We want to know at what pressure the Fermi velocity of Rh (hcp) comes to 3.848 ×10⁵ m/s, give or take 0.006 ×10⁵ m/s. To find out, we run PBEsol in FLEUR. All structures used here were first relaxed with r2SCAN. Calculations are limited to this set: 0, 1.5, 3, 4.5 and 6 GPa.

Starting at 0 GPa, we obtain 3.788 ×10⁵ m/s. The first run, at the outermost setting, gave a value that is too low. With that, the search can only move in one direction. Next comes 1.5 GPa, with a result of 3.819 ×10⁵ m/s. The linear estimate from the last two runs is about 2.9 GPa. At 3 GPa, the nearest available setting, we get 3.850 ×10⁵ m/s. This value is close enough to the target, and we stop after three runs.

For reference, here are all of the runs in the order they were carried out.

| pressure (GPa) | mean Fermi velocity (×10⁵ m/s) |
|---|---|
| 0 | 3.788 |
| 1.5 | 3.819 |
| 3 | 3.850 |